**Selecting from films that contain oxygen by work function**

The search covers 14 films that contain oxygen and looks for a work function of 4.629 eV ± 0.090 eV. Each candidate gets its own PBE calculation in Quantum ESPRESSO 7.5. The mean nearest-neighbour distance of each candidate is known from earlier calculations and appears below.

| candidate | crystal structure | film | mean nearest-neighbour distance (Å) |
|---|---|---|---|
| RbBaAg2O4(001) | – | 9 Å, Rb at the surface | 2.1918 |
| WO2(001) | rutile | 6.8 Å | 1.9421 |
| Ti3Sn3S2O10(010) | – | 10 Å, S at the surface | 2.0534 |
| VWO4(010) | Cmmm | 6.9 Å | 1.9329 |
| InCuO2(10-10) | R-3m | 6.8 Å | 1.8903 |
| VO2(100) | P4_2/mnm | 11.5 Å | 1.8563 |
| Hf2CO(10-10) | R-3m | 4.7 Å | 2.1287 |
| KBaAg2O4(001) | – | 9 Å, K at the surface | 2.1914 |
| RuWO4(100) | Cmmm | 10.2 Å | 1.9292 |
| Ba2RuO4(001) | I4/mmm | 20.4 Å | 2.2387 |
| TiVO4(010) | Cmmm | 13.2 Å | 1.8742 |
| Zr3VO8(001) | Immm | 10.2 Å | 1.9802 |
| Rh2O3(0001) | R-3c | 4.7 Å | 1.9549 |
| HfNbO4(001) | P2_1/c | 8.0 Å | 1.9724 |

In films that contain oxygen, a larger mean nearest-neighbour distance usually comes with a smaller work function, according to earlier results. The search relies on this.

The first candidate is Ti3Sn3S2O10(010), with a work function of 5.723 eV. That is too high, so the next candidate has a larger mean nearest-neighbour distance: KBaAg2O4(001), at 2.1914 Å. It gives 4.901 eV. The linear estimate from the last two results is a mean nearest-neighbour distance of about 2.2371 Å. The nearest remaining candidate is Ba2RuO4(001), at 2.2387 Å, which gives 1.995 eV. A linear estimate points to a mean nearest-neighbour distance of roughly 2.1958 Å. The closest remaining candidate is RbBaAg2O4(001), with 2.1918 Å. It yields 4.579 eV. The value falls within the tolerance, which makes this the crystal the search looks for.